## SiGe (Pmma): finding the biaxial strain in the (100) plane that gives the wanted strain normal to the plane

Here we look for a biaxial strain in the (100) plane that brings the strain normal to the plane of SiGe (Pmma) to 1.562 %. The tolerance is 0.100 %. The runs use MACE-MPA-0 in MACE. Keep the available settings in mind. They are -2.4, -1.2, +1.2 and +2.4 %, and nothing in between.

The first try is at +2.4 %, and it gives -1.308 %. The last value was too low. Since a crystal that is stretched in a plane usually gets thinner across it, the right move is toward +1.2 %. The result there is -0.681 %. A straight line through the last two points meets the target at roughly -3.1 %. So we try -2.4 % next. The result is 1.603 %. Target met: -2.4 % gives 1.603 %. In total we made three runs.